## Search for the biaxial strain in the (001) plane that gives Si2Pb (C2/m) a target volume per atom

At which biaxial strain in the (001) plane does the volume per atom of Si2Pb (C2/m) come to 25.969 Å³, within 0.050 Å³? Calculations with PBE, run in Quantum ESPRESSO, are used to answer this. The available settings are limited to -1.6, -0.8, 0, +0.8 and +1.6 %.

The search begins at 0 %, which gives 26.517 Å³. The value so far is too high. Since stretching a crystal usually gives it more volume, −1.6 % was run next. It gave 26.000 Å³. The target is reached within the tolerance, and the search is stopped.